Among 10 sheets that contain tellurium, the search looks for one with a minimum direct gap of 0.5 eV, within 0.1 eV. Each candidate is calculated separately with PBE+D3(BJ) in the unnamed code. The following table lists the mean nearest-neighbour distance for each candidate, taken from earlier calculations.

| candidate | form | mean nearest-neighbour distance (Å) |
|---|---|---|
| ScInTe3 | single layer | 2.88 |
| Ga3In3TeSe5 | 2 layers | 2.54 |
| Bi4Sb2Te9 | single layer | 3.05 |
| GaTeCl | single layer | 2.35 |
| BiSb3Te4Se2 | 3 layers | 2.98 |
| ZrHf2Te2S4 | 2 layers | 2.61 |
| WTeS | single layer | 2.51 |
| In2TeSe | 2 layers | 2.75 |
| BiSbTeSe2 | 3 layers | 2.90 |
| Al2GaInTeSe3 | 4 layers | 2.50 |

The choice of candidate follows a trend from earlier results for sheets that contain tellurium: where the mean nearest-neighbour distance is larger, the minimum direct gap is mostly smaller.

1. First calculated is GaTeCl. Its minimum direct gap comes out as 2.4 eV.
2. Since the value is above the target, a crystal with a larger mean nearest-neighbour distance is chosen next. This is BiSb3Te4Se2, at 2.98 Å, and it gives 0.3 eV.
3. From the last two results, a linear estimate puts the target at about 2.92 Å in mean nearest-neighbour distance. Among those left, BiSbTeSe2 is nearest at 2.90 Å, and its result is 0.5 eV.

That is within the tolerance, which ends the search with this crystal.